For CuAg2Sn (Pmm2), the strain along [001] under uniaxial stress is sought that gives a uniaxial stress of -0.358 GPa, with a tolerance of 0.070 GPa. All runs use PBEsol in VASP. Calculations can be carried out at the following settings only: -1, -0.5, +0.5 and +1 %.

An initial run at +1 % returns 0.605 GPa. At this stage the result is too high, and more stretching needs more tensile stress. Setting +0.5 % is therefore run next. It gives 0.314 GPa. Estimate (straight line through the last two runs): about -0.65 %. Next run at -0.5 %, nearest available. Result: -0.354 GPa. That lies within the tolerance, and no further runs are needed.